MnFe2Ni9 (P-3m1): setting the volume per atom by biaxial strain in the (0001) plane

We look for the biaxial strain in the (0001) plane that brings the volume per atom of MnFe2Ni9 (P-3m1) to 11.31 Å³ (tolerance 0.04 Å³), calculating with SevenNet-l3i5 in SevenNet. The calculations can be run at -3, -1.5, 0, +1.5 and +3 % and at no other settings.

Starting at -3 %, the result is 10.63 Å³. The current result is too low, and stretching a crystal usually gives it more volume. The search therefore moves to 0 % and obtains 11.08 Å³.

A straight line through the two latest runs hits the target near +1.5 %, so the next run is at +1.5 %. It gives 11.30 Å³. That is close enough to the target of 11.31 Å³, and no further runs are needed.